The task is to find the pressure that brings the lattice parameter c of Mn2SeS (P-6m2) to 5.8028 Å, within 0.0100 Å. Calculations with PBEsol in VASP 6.6.1 answer it. We restrict the search to 0, 5, 10, 15 and 20 GPa, since the setup allows runs at these settings only.

Our first run uses 10 GPa and returns 5.7347 Å.

The result so far is too low. Since pressure usually shortens the lattice parameters, the search moves to 5 GPa, which gives 5.8034 Å. The result matches 5.8028 Å within the tolerance, and the search stops after two runs.